Using PBEsol in the unnamed code, candidates from 12 crystals of space group Pnc2 that contain oxygen are calculated one after another until one has a density of 5.059 g/cm³, within 0.100 g/cm³. The candidates and their known mean atomic masses:

| candidate | mean atomic mass (u) |
|---|---|
| ZrHfO4 | 55.6 |
| TiTaO4 | 48.8 |
| ZrTiO4 | 33.8 |
| HfSnO4 | 60.2 |
| TaAlO4 | 45.3 |
| NbAlO4 | 30.6 |
| SnSiO4 | 35.1 |
| TiVO4 | 27.1 |
| Y4S3O3 | 50.0 |
| LuTaO4 | 70.0 |
| TaVO4 | 49.3 |
| ScTaO4 | 48.3 |

The choice is guided by earlier results for crystals of space group Pnc2 that contain oxygen: where the mean atomic mass is higher, the density is mostly higher as well.

TaVO4 is run first and yields 7.632 g/cm³. Above the target. A lower mean atomic mass is tried with NbAlO4 (30.6 u), which gives 5.056 g/cm³. This crystal is the one looked for, found after two runs.